Adjustment of uniaxial strain along z to set the energy above the undeformed crystal of MgTe (wurtzite)

Calculations with LDA in the unnamed plane-wave code were used to find the uniaxial strain along z giving MgTe (wurtzite) an energy above the undeformed crystal of 5.4 meV/atom, within 0.3 meV/atom. Only the settings -3, -2.4, -1.8, -1.2 and −0.6 % were available for the runs.

The search began at −2.4 %, which gave 3.5 meV/atom.

With the value so far too low, the search moved to the side indicated by the physics, because the energy rises as the crystal is deformed further. The run at −3 % gave 5.5 meV/atom.

With this the target was reached within the tolerance. The search took two runs in total.